# TiO2 (anatase): setting the minimum direct gap by biaxial strain in the plane normal to [001]

The question is which biaxial strain in the plane normal to [001] brings the minimum direct gap of TiO2 (anatase) to 2.29 eV, within 0.01 eV. Calculations with PBE in the unnamed code answer it. Runs are possible only at 0, +1.2, +1.8 and +3 %.

The first run, at 0 %, gives 2.43 eV. The first setting lay at the edge of the range. The resulting value was too high. The search could only continue in one direction. It continued with +1.8 %. The value there is 2.33 eV.

A straight line through the last two runs reaches the target near +2.52 %. The nearest available setting is +3 %. It gives 2.29 eV. The result lies within the tolerance. No further runs are needed.

All runs appear below in the order in which they were made.

```json
[
  {"strain (%)": 0, "minimum direct gap (eV)": 2.43},
  {"strain (%)": 1.8, "minimum direct gap (eV)": 2.33},
  {"strain (%)": 3, "minimum direct gap (eV)": 2.29}
]
```